A target density among crystals of space group P-43m that contain sulfur

This search asks which of 11 crystals of space group P-43m that contain sulfur reaches a density of 3.686 g/cm³, within 0.100 g/cm³. We use PET-MAD-S 1.6 in UPET and calculate one candidate at a time. The table below gives the known mean atomic mass of each candidate.

| candidate | mean atomic mass (u) |
|---|---|
| Li3NbS4 | 30.25 |
| TaCu3S4 | 62.48 |
| ZnCd3S4 | 66.36 |
| K4SnS4 | 44.82 |
| MgZn3S4 | 43.59 |
| Y3BePS4 | 48.33 |
| Zn4TeS3 | 60.66 |
| Zn3CdS4 | 54.60 |
| Cd4TeS3 | 84.18 |
| Hg3PbS4 | 117.15 |
| Y4P2S3 | 57.08 |

For crystals of space group P-43m that contain sulfur, earlier results show that the mean atomic mass and the density mostly rise together, so that a higher mean atomic mass goes with a higher density. We used this trend to pick the next candidate.

The calculation for Li3NbS4, the first candidate, gives 1.791 g/cm³.

Since we are below the target, we look for a higher mean atomic mass. For TaCu3S4 it is 62.48 u, and the result is 4.998 g/cm³.

A linear estimate from the last two results points to a mean atomic mass of roughly 49.29 u. Among the crystals not yet calculated, Y3BePS4 is nearest at 48.33 u, and we obtain 3.534 g/cm³.

From a linear estimate based on the last two results, a mean atomic mass of about 49.80 u should reach the target. The best match left is Zn3CdS4, at 54.60 u, which gives 4.332 g/cm³.

In all, four runs were made. Read together with the rule behind the search, their results put the mean atomic mass of the wanted crystal between 48.33 u and 54.60 u. No remaining candidate has a mean atomic mass in that range, so the search ends without a result. The closest was Y3BePS4, at 3.534 g/cm³.